The question is which of the 9 crystals of space group P3m1 reaches a minimum optical phonon frequency of 97 cm⁻¹ within 5 cm⁻¹. Each candidate gets its own calculation with revPBE in SIESTA.

For each candidate, the bulk modulus is already known from earlier calculations. The values follow.

```
candidate  bulk modulus (GPa)
ZnSiN2                  154.7
Al3As2P                  70.0
GaInSb2                  36.8
MgSnAs2                  39.6
MgSnN2                  103.5
YAlN2                   127.8
MgSnP2                   47.7
WMoN2                   274.9
Pb2SeS                   28.7
```

The candidates are crystals of space group P3m1. In earlier results for such crystals, a higher bulk modulus mostly went with a higher minimum optical phonon frequency. This rule guides the search.

The search starts with GaInSb2. The result is 35 cm⁻¹. The result lies below the target. Next is YAlN2, with a higher bulk modulus of 127.8 GPa. It gives 170 cm⁻¹. By a straight line through the last two results, the target lies near a bulk modulus of 78.6 GPa. Al3As2P comes closest among the rest (70.0 GPa) and gives 71 cm⁻¹. Joining the last two results with a straight line gives a target bulk modulus of about 85.2 GPa. Next is MgSnN2, the closest left at 103.5 GPa. It gives 130 cm⁻¹. The search ends without a match. The results so far and the rule behind the search put the wanted bulk modulus between 70.0 GPa and 103.5 GPa. No untried candidate falls in that range. The closest result was for Al3As2P, at 71 cm⁻¹.